The biaxial strain in the (100) plane at which GaAlN2 (Pm) reaches a chosen minimum direct gap

Using HSE06@PBE in GPAW, we calculate the minimum direct gap of GaAlN2 (Pm) at several values of the biaxial strain in the (100) plane until it reaches 3.428 eV, within 0.030 eV. Before these calculations, the structures were relaxed with PBEsol, which is not the method used for the values themselves. Calculations are available only at -1.5, -0.75, 0, +0.75 and +1.5 %, so the answer has to be chosen from among these settings.

We begin at 0 % and obtain 3.645 eV. That lies above the target. To learn which way to move, we add a run at -1.5 %, which gives 3.827 eV. Taking the last two runs as points on a straight line puts the target at roughly +1.79 %. Running at +1.5 %, as near to that as the settings allow, gives 3.193 eV. The target falls between what 0 % and +1.5 % gave, so +0.75 % comes next and gives 3.413 eV. The result agrees with 3.428 eV to within the tolerance, and no further runs are needed.